## Finding the thickness of a film with (110) faces at which RuSi (CsCl type) reaches a target surface energy

Question: what thickness of a film with (110) faces gives RuSi (CsCl type) a surface energy of 2.04 J/m², within 0.01 J/m²? The runs below use LDA as implemented in FLEUR. Available settings: 6.1, 8.2, 10.2 and 12.3 Å. Calculations at other settings are not possible.

My first run is at 6.1 Å. It gives 2.08 J/m². My first run used the setting at one end of the range, and its result came out too high. That leaves only settings on one side, so I ran 8.2 Å next, which gives 2.04 J/m². This result lies within the tolerance of the target, and I stop after two runs.